A wanted effective electron mass and where to find it among crystals of two elements

Our task is to find, among 15 crystals of two elements, a crystal with an effective electron mass of 0.67 mₑ, within 0.02 mₑ. Each candidate is calculated in turn with PBEsol, using Quantum ESPRESSO.

Earlier calculations provide the minimum direct gap for each of the candidates, and we collect these values in the table that follows.

| candidate | minimum direct gap (eV) |
|---|---|
| GeO2 (Fd-3m) | 2.824 |
| SiGe (R-3m) | 0.457 |
| NaO (Immm) | 2.144 |
| SiO2 (Fd-3m) | 5.494 |
| SiO2 (Cc) | 5.621 |
| BaF2 (fluorite) | 6.878 |
| CsI (rock salt) | 3.914 |
| KBr (rock salt) | 4.364 |
| YF3 (ReO3 type) | 7.765 |
| HfO2 (P3_121) | 4.662 |
| BaSe (CsCl type) | 1.262 |
| BeO (P4_2/mnm) | 7.138 |
| Mg3P2 (Pn-3m) | 1.112 |
| GeC (R-3m) | 1.703 |
| SnC (R3m) | 0.876 |

Within crystals of two elements, earlier results show that a larger effective electron mass is mostly found together with a larger minimum direct gap, and we let this guide the choice.

Beginning with SiGe, we find an effective electron mass of 0.26 mₑ. To raise the result, a candidate with a larger minimum direct gap is selected: SiO2 (Cc) (5.621 eV), giving 0.55 mₑ. A linear estimate from the last two results places the target near a minimum direct gap of 7.758 eV. Among those left, YF3 comes closest with 7.765 eV, and the calculation gives 0.66 mₑ. This crystal thus meets the target of 0.67 mₑ within the tolerance, and the search is complete after three runs.